# Data on Fe5Ni4Pt (P4/mmm): shear strain between [100] and [001] and the resulting mean nearest-neighbour distance

Runs with PET-OMat-S in UPET 0.3.1 are used to find the shear strain between [100] and [001] at which Fe5Ni4Pt (P4/mmm) has a mean nearest-neighbour distance of 2.473 Å, to within 0.003 Å. Calculations are available only at the following settings: 0, +1.8, +3.6 and +5.4 %.

The first run, at 0 %, gives 2.520 Å. The search proceeds to +1.8 % and obtains 2.487 Å. This follows from the first run, made at the edge of the range, having returned too high a value, which left only one side to explore. The change was in the right direction but too small. Going on to +5.4 % gives 2.459 Å. A straight line through the last two runs reaches the target at about +3.6 %. The nearest available setting is +3.6 %, which gives 2.473 Å. The result agrees with the target of 2.473 Å within the tolerance, so the search stops here.